# Pressure as a control on the lattice parameter a of Hf3Nb2N5 (R-3m)

We ask at which pressure the lattice parameter a of Hf3Nb2N5 (R-3m) reaches 3.1307 Å, within 0.0020 Å, and answer this with calculations using PBEsol in Quantum ESPRESSO. Only the settings 0, 3, 6 and 12 GPa enter the calculations, so the answer must come from among them.

We begin at 0 GPa and obtain 3.1421 Å. The value so far is too high. Since pressure usually shortens the lattice parameters, the search moves to 6 GPa, which gives 3.1222 Å. Drawing a straight line through the two latest results puts the target near 3.4 GPa. At 3 GPa, the closest setting on offer, the result is 3.1319 Å. The value now falls within the tolerance, which ends the search after three runs.